### Finding the biaxial strain in the (0001) plane that gives Al4In4Sb3AsP4 (R3m) a target mean nearest-neighbour distance

The question here is which biaxial strain in the (0001) plane brings the mean nearest-neighbour distance of Al4In4Sb3AsP4 (R3m) to 2.4779 Å within 0.0008 Å, and we address it with PET-MAD-S 1.6 in UPET 0.3.1. Only the settings -1, -0.5, 0, +0.5 and +1 % were available for the calculations, and any answer must be drawn from them.

A first calculation at −0.5 % gives 2.4698 Å. The value so far was too low. Because stretching a crystal usually moves its atoms apart, the next run used 0 %, which gave 2.4740 Å. Drawing a straight line through the last two results places the target near +0.46 %. The run at +0.5 %, the nearest possible setting, gives 2.4779 Å. The result falls within the tolerance, which ends the search after three runs.